# Finding the strain along [100] under uniaxial stress that gives Ti2TaNbAl12 (Pmmm) a chosen uniaxial stress

The aim is to find the strain along [100] under uniaxial stress at which Ti2TaNbAl12 (Pmmm) has a uniaxial stress of 3.657 GPa, within 0.400 GPa. The runs were made with r2SCAN in VASP. Runs are possible at -2, -1, +1 and +2 %, and not at any setting in between.

The search starts at -1 %, with a result of -2.006 GPa. It is known that more stretching needs more tensile stress. As the value obtained so far is too low, the search moves to +1 %, and the result there is 1.982 GPa. A linear estimate from the last two results places the target near +1.8 %, so the next run is at +2 %, the closest setting. It gives 3.923 GPa. The result lies within the tolerance, and the search stops here.